The question here is which of the 12 films that contain aluminium comes to an ionisation energy of 9.6 eV, to within 0.1 eV. Calculations are done one candidate at a time, with PBEsol in VASP. Previous calculations supply the band gap of each candidate, shown in the table that follows.

```json
[
  {"candidate": "LiAlF4(110)", "crystal structure": "–", "film": "9 Å, F at the surface", "band gap (eV)": 6.612},
  {"candidate": "AlGaPN(010)", "crystal structure": "Cm", "film": "3.5 Å", "band gap (eV)": 2.649},
  {"candidate": "AlBSb2(11-20)", "crystal structure": "R3m", "film": "8.0 Å", "band gap (eV)": 0.337},
  {"candidate": "AlGaIn3P5(11-20)", "crystal structure": "R3m", "film": "6.1 Å", "band gap (eV)": 0.543},
  {"candidate": "AlInSbP(11-20)", "crystal structure": "P3m1", "film": "8.5 Å", "band gap (eV)": 1.294},
  {"candidate": "AlAgO2(010)", "crystal structure": "Pna2_1", "film": "10.3 Å", "band gap (eV)": 0.779},
  {"candidate": "Al2InP3(010)", "crystal structure": "Imm2", "film": "17.8 Å", "band gap (eV)": 0.929},
  {"candidate": "Al2GaAs2P(100)", "crystal structure": "Imm2", "film": "7.9 Å", "band gap (eV)": 1.038},
  {"candidate": "Zn7Al7As2P5S7(11-20)", "crystal structure": "–", "film": "13 Å, As at the surface", "band gap (eV)": 1.671},
  {"candidate": "Al2BiAs(11-20)", "crystal structure": "P3m1", "film": "6.4 Å", "band gap (eV)": 0.228},
  {"candidate": "AlIn3As2P2(010)", "crystal structure": "Cm", "film": "4.1 Å", "band gap (eV)": 1.682},
  {"candidate": "Al2InSb3(100)", "crystal structure": "I-4m2", "film": "11.1 Å", "band gap (eV)": 0.445}
]
```

Earlier work on films that contain aluminium suggests that their band gaps and ionisation energies mostly rise together, a larger band gap going with a higher ionisation energy. That guided the selection here.

Al2InP3(010) is calculated first and gives 5.5 eV.

To bring the value up, a candidate with a larger band gap is needed. AlGaPN(010), whose band gap is 2.649 eV, gives 5.8 eV.

The value is below the target, so LiAlF4(110) is chosen for its larger band gap of 6.612 eV. Its result is 9.6 eV.

That matches 9.6 eV closely enough, so the search stops after three runs.